At which biaxial strain in the (001) plane does the strain normal to the plane of Bi2S3 (Pnma) reach 1.16 %, within 0.20 %? We answer this with PET-OMat-S+D3(BJ) calculations in UPET 0.3.1. Only the settings -2.4, -1.2, +1.2 and +2.4 % are available for runs.

At +2.4 %, the first calculation yields −1.70 %. So far the result is too low. We know that a crystal that is stretched in a plane usually gets thinner across it. This points to +1.2 % as the next setting, which gives −0.90 %.

A straight line through the last two runs reaches the target at about −1.9 %. The nearest available setting is −2.4 %, which gives 2.19 %. A straight line through the last two points hits the target at about −1.2 %. At −1.2 %, the closest available, we obtain 1.09 %. The value is close enough to the target, so the search ends after four runs.